# Reaching a wanted volume per atom in BaS (rock salt): a scan of the biaxial strain in the (111) plane

Calculations with PBE in CP2K are used to find the biaxial strain in the (111) plane at which BaS (rock salt) has a volume per atom of 33.695 Å³, to within 0.060 Å³. At settings other than -1.5, -0.75, 0, +0.75 and +1.5 %, no runs could be done.

Starting at +1.5 % gives a value of 34.010 Å³. Up to this point the value was too high. It is known that stretching a crystal usually gives it more volume, so the search moved to +0.75 % and obtained 33.731 Å³. The result lies close enough to 33.695 Å³ to count as a match, and the search stopped here.